Among 13 crystals of space group P3m1 that contain tin, a crystal with an elastic constant C13 of 37 GPa is sought, within a tolerance of 3 GPa. Each candidate is calculated in turn, with SevenNet-l3i5 in SevenNet.

The volume per atom of each candidate is known from earlier calculations and is listed below.

| candidate | volume per atom (Å³) |
|---|---|
| Si2SnPbC2 | 17.86 |
| Cu2AgSn2 | 19.14 |
| Ni3PtSiSn | 13.71 |
| VSiSnC | 16.78 |
| Si3Sn5 | 29.59 |
| Si5Ge6Sn | 23.20 |
| GaAuPdSn | 20.36 |
| NiCu2AuSn4 | 19.74 |
| Mg4SiSnO8 | 11.66 |
| Cu9AuSn2 | 14.95 |
| ZnSnTeSe | 32.24 |
| Si8Ge3Sn | 22.28 |
| InCuSn | 22.41 |

The choice is guided by a trend seen in earlier results for crystals of space group P3m1 that contain tin: where the volume per atom is larger, the elastic constant C13 is mostly lower.

1. For NiCu2AuSn4, the first candidate, the calculation gave 65 GPa.
2. The value lies above the target. The next calculation was for Si5Ge6Sn, which has a larger volume per atom (23.20 Å³), and the result was 42 GPa.
3. Too high. Following the rule of thumb, Si3Sn5 was chosen next for its larger volume per atom of 29.59 Å³, and it gave 39 GPa.

The result matches the target of 37 GPa, so this is the crystal that was looked for. The search took three runs.